The aim was to identify which of 11 films that contain cadmium had an ionisation energy of 6.615 eV within 0.050 eV. Candidates were calculated one after the other with HSE06@PBE in GPAW. The calculations were carried out on structures relaxed with PBE.

The band gap of each candidate, known from earlier calculations, is listed below.

```
candidate             crystal structure                    film  band gap (eV)
Cd2As2O7(110)                      C2/m                  16.7 Å           3.35
CdS(11-20)                     wurtzite                   8.4 Å           2.69
Zn2Cd2Hg2Te3Se3(010)                  –  9 Å, Se at the surface           1.42
Cd2TeS(110)                           –   9 Å, S at the surface           1.56
Cd5SeS4(11-20)                      R3m                   4.2 Å           2.90
Zn3CdHg2Se6(010)                     Cm                  12.7 Å           1.63
SrCd2P2(0001)                     P-3m1                  14.6 Å           1.38
Zn2CdSe2S(010)                       Cm                   8.1 Å           2.67
MgZnCdTe3(11-20)                   P3m1                   9.1 Å           2.47
BeCdHgTe3(11-20)                   P3m1                   8.9 Å           1.87
ZnCd2Te3(11-20)                    P3m1                   6.8 Å           2.20
```

Among films that contain cadmium, a larger band gap had mostly gone with a higher ionisation energy in earlier results, and this was used to select the next candidate. For BeCdHgTe3(11-20), calculated first, the ionisation energy came out as 5.613 eV. Since the value fell short of the target, the next candidate was chosen with a larger band gap. The calculation for MgZnCdTe3(11-20) (2.47 eV) yielded 5.921 eV. The result fell short of the target, so a candidate with a larger band gap was calculated next. For Cd5SeS4(11-20), with 2.90 eV, the result was 6.591 eV. The result met the target of 6.615 eV within the tolerance, and this crystal was taken as the one sought.